Finding the biaxial strain in the (10-10) plane that gives TaMoN2 (P6_3/mmc) a prescribed mean nearest-neighbour distance

Calculations with PBE in VASP are used to determine the biaxial strain in the (10-10) plane at which the mean nearest-neighbour distance of TaMoN2 (P6_3/mmc) equals 2.2053 Å, within 0.0010 Å. The settings at which a calculation may be performed are restricted to -1.5, -0.75, 0, +0.75 and +1.5 %.

A first run is made at -1.5 %, and a value of 2.1840 Å is obtained. The next setting is fixed by the observation that stretching a crystal usually moves its atoms apart. As the present value is too low, the run is made at -0.75 %. It gives 2.1942 Å. From a linear estimate based on the last two results, the target should be reached near +0.07 %. The run is therefore made at 0 %, the closest setting available, and 2.2050 Å is obtained. The target of 2.2053 Å is thus met within the tolerance, and the search is complete after three runs.